**A screen of crystals of four elements by volume per atom**

Among 11 crystals of four elements, one was sought with a volume per atom of 30.58 Å³, within 0.70 Å³. The r2SCANh calculations, run in VASP, took one candidate at a time. The table gives the mean atomic mass of each candidate, known in advance.

```
candidate,structure,mean atomic mass (u)
CdAu2SiTe4,I-42m,131
Sc2AgAsSe2,I-4m2,72
Cu2ZnSnS4,I-4,55
NaGa2AgSe4,I-4,73
Ca2NbAlO6,Fm-3m,30
Mg2NbAlO6,Fm-3m,26
HfZnCu2S4,I-4,62
Sr2NbAlO6,Fm-3m,39
In2AgAsSe2,I-4m2,95
NbAlPb2O6,Fm-3m,63
CdCu2SiTe4,I-42m,97
```

This rule held for crystals of four elements in earlier results: those with a higher mean atomic mass mostly had a larger volume per atom. It shaped the order of the search.

The calculation for CdCu2SiTe4, the first candidate, gave 27.90 Å³. Too low, and the search moved to a higher mean atomic mass, choosing CdAu2SiTe4 (131 u), which gave 30.51 Å³. That was close enough to 30.58 Å³, so this crystal was the one the search had been looking for. It took two runs.